The question here is which of 10 crystals of space group P4/mmm reaches a transverse speed of sound of 1.69 km/s, within 0.10 km/s. Candidates are calculated one after the other with PET-OMat-S, using UPET 0.3.1.

Earlier calculations give the mean nearest-neighbour distance for every candidate, as shown in the following table.

```
candidate  mean nearest-neighbour distance (Å)
Mn6PtIrN2                               2.0968
CsCd4P3                                 2.8213
Hg4Te2SeS                               2.9538
Al2CuPt                                 2.6316
Cr2Cu2C                                 2.1014
TiNb3CN3                                2.2121
Ga3Co2Ir                                2.5283
CoWSi2                                  2.5486
MnAl2                                   2.5066
Ti2NiMo                                 2.6735
```

Within crystals of space group P4/mmm, previous results show an opposite trend between the two properties: as the mean nearest-neighbour distance increases, the transverse speed of sound mostly decreases. The next candidate is chosen with this in mind. First, Cr2Cu2C is calculated. Its transverse speed of sound is 3.49 km/s. The last result is too high, so a crystal with a larger mean nearest-neighbour distance is next: Al2CuPt, whose mean nearest-neighbour distance is 2.6316 Å. It gives 2.19 km/s. Drawing a straight line through the last two points gives a mean nearest-neighbour distance of roughly 2.8355 Å for the target, and the nearest remaining candidate, CsCd4P3 (2.8213 Å), yields 1.67 km/s. This crystal fits the search, and no further candidates are needed.